Which of these 11 crystals of space group Cmmm reaches a maximum zone-centre phonon frequency without LO shift of 787.2 cm⁻¹? A miss of up to 20.0 cm⁻¹ is allowed. We compute the maximum zone-centre phonon frequency without LO shift of one candidate after another, using WC in SIESTA 5.4.2.

The known values of mean atomic mass for the candidates are as follows.

```
candidate  mean atomic mass (u)
CaCd2S3                    60.2
HfGeO4                     52.5
SnSiO4                     35.1
TaNbAl6                    54.5
NbSi                       60.5
YTaO4                      55.6
LiAg2Br3                   77.1
ZrSiO4                     30.6
Ta3Nb                     158.9
SrCd2S3                    68.1
W2MoSe9                    97.9
```

Earlier results for crystals of space group Cmmm show a pattern. Those with a higher mean atomic mass mostly have a lower maximum zone-centre phonon frequency without LO shift. This guides our choice.

The first candidate is SnSiO4. Its maximum zone-centre phonon frequency without LO shift comes out at 820.3 cm⁻¹. Too high. The next candidate should have a higher mean atomic mass. We take HfGeO4 (52.5 u), which gives 793.9 cm⁻¹. That is the crystal we wanted. It took two runs.